In this example we search among 13 point defects in crystals that contain germanium. The goal is a maximum gap near the Fermi level of 1.980 eV, within 0.080 eV. We run r2SCAN calculations in VASP 6.6.1, one candidate after another. Before we start, let us look at what is known. Earlier calculations provide the distance to the site's neighbours of each candidate. The table lists them.

| candidate | crystal structure | defect | mean distance to neighbours (Å) |
|---|---|---|---|
| SiGe | Pmma | Sb-doped, cell of 32 atoms | 2.607 |
| Si4Ge3Sn | Cm | Sb-doped, cell of 32 atoms | 2.611 |
| Ge3N4 | Fd-3m | 6.25% Cl | 2.490 |
| ZrGe3O8 | Immm | Hf-doped, cell of 24 atoms | 2.047 |
| Si3Ge | Pmma | 12.5% P | 2.346 |
| SiGe5N8 | Pm | S-doped, cell of 28 atoms | 2.215 |
| Si3Ge5 | Pmm2 | As-doped, cell of 32 atoms | 2.497 |
| SiGeSnN4 | Imma | Sb-doped, cell of 28 atoms | 2.096 |
| MgGeAs2 | I-42d | Ag-doped, cell of 40 atoms | 2.573 |
| TiGeO4 | P-42_1m | Sc-doped, cell of 24 atoms | 2.066 |
| Ge3Sb2O9 | – | Al-doped, sheet, cell of 28 atoms | 1.747 |
| MnGeO3 | R-3 | Au-doped, cell of 40 atoms | 2.373 |
| Si4Ge | Cm | P-doped, cell of 30 atoms | 2.358 |

Earlier results for point defects in crystals that contain germanium show a trend. Those with a larger distance to the site's neighbours mostly have a smaller maximum gap near the Fermi level. We use this to guide our choice. Let us begin with Sb-doped SiGe. Its maximum gap near the Fermi level is 0.581 eV. The value lies below the target. The next candidate should have a smaller distance to the site's neighbours. Si3Ge with 12.5% P has 2.346 Å, and it gives 0.645 eV. This falls short of the target. Next we look for a smaller distance to the site's neighbours. We take Sc-doped TiGeO4, whose distance to the site's neighbours is 2.066 Å. It yields 2.168 eV. A straight line through the last two results puts the target at a distance to the site's neighbours of about 2.101 Å. Of the remaining candidates, Sb-doped SiGeSnN4 comes nearest (2.096 Å), and it gives 2.028 eV. This crystal fits. The search is over.